# Reaching a set mean nearest-neighbour distance in Ge (Pm-3m) by varying the thickness of a film with (001) faces

Goal: find the thickness of a film with (001) faces at which Ge (Pm-3m) has a mean nearest-neighbour distance of 2.617 Å (±0.002 Å). All runs used MACE-MPA-0 in MACE 0.3.16. Runs are only available at 8.1, 10.8, 13.5 and 16.3 Å.

A first run at 8.1 Å gives 2.599 Å. The value from the first run, at the edge of the available settings, is too low. That leaves one direction only, and 13.5 Å gives 2.631 Å. Since the target falls between 8.1 Å and 13.5 Å, I tried 10.8 Å in between and got 2.618 Å. This is within the tolerance, and the search is done.